Search among crystals that contain carbon for a target density

We require a crystal, from 10 crystals that contain carbon, whose density is 6.3 g/cm³ (tolerance 0.2 g/cm³). Each candidate is calculated in turn with VASP at the r2SCAN level. The candidates and their known mean atomic masses are listed below.

```
candidate           mean atomic mass (u)
MgGa2C2 (P-6m2)                    37.55
Ta2NbVC4 (Pmm2)                    69.22
Fe4AsC2Cl (P-6m2)                  44.72
CrMoCN (P-6m2)                     43.49
WMoC2 (P3m1)                       75.95
TaNb5C3N3 (P-62m)                  60.29
SiGe3C4 (P-43m)                    36.75
Si5C7 (Pm)                         18.71
Cd3Ge3B2C2 (P-6m2)                 60.08
HfTaVC2 (R3m)                      86.88
```

In crystals that contain carbon, earlier calculations show the density tending to be higher when the mean atomic mass is higher. Candidates are chosen with this in mind.

First candidate: HfTaVC2, giving a density of 11.5 g/cm³. Being too high, this points towards a lower mean atomic mass. The candidate Fe4AsC2Cl, with a mean atomic mass of 44.72 u, gives 6.4 g/cm³. That matches the target of 6.3 g/cm³, so this is the crystal being looked for.